This entry seeks the pressure at which HfSnSO2 (P4/mmm) has a minimum direct gap of 0.576 eV. A deviation of 0.006 eV is accepted. The runs use PBEsol in VASP. The permitted settings are 0, 2, 4 and 6 GPa. Runs at other settings are not possible.

Run one is at 0 GPa. It gives 0.623 eV. The first setting tried was the outermost one available. The value it produced was too high. Only one direction is left open. The next run uses 2 GPa and returns 0.580 eV. This is close enough to the target. No further runs are needed.